## A crystal with a chosen minimum direct gap among crystals of space group Pmm2

This entry follows a search among 14 crystals of space group Pmm2 for a minimum direct gap of 2.15 eV, to within 0.10 eV. Each candidate was calculated in turn with LDA in VASP 6.6.1. For reference, here is the formation energy of every candidate, taken from previous calculations.

| candidate | formation energy (eV/atom) |
|---|---|
| BaZr2PbO6 | -3.258 |
| LiLaTi2O6 | -3.465 |
| Hf3TiO8 | -3.802 |
| KLaZr2O6 | -3.599 |
| Al3Ga3As2P4 | -0.461 |
| Ta3SbO10 | -2.784 |
| Al2Ga4Sb3P3 | -0.226 |
| AlGa3SbAs3 | -0.261 |
| Zr3HfO8 | -3.904 |
| CaZr2PbO6 | -3.209 |
| ZrHf2GeO8 | -3.334 |
| SrZr2PbO6 | -3.250 |
| Be2Cd2SeS3 | -0.782 |
| NaLiTa2O6 | -2.976 |

For crystals of space group Pmm2, previous calculations suggest a simple rule: where the formation energy is higher, the minimum direct gap is mostly smaller. The next candidate is picked accordingly.

The search begins with Hf3TiO8, which gives 2.82 eV.

The result lies above the target. We therefore moved to a higher formation energy and tried NaLiTa2O6 (-2.976 eV/atom), which gives 2.23 eV.

The search is finished: this is the crystal that was sought, found after two runs.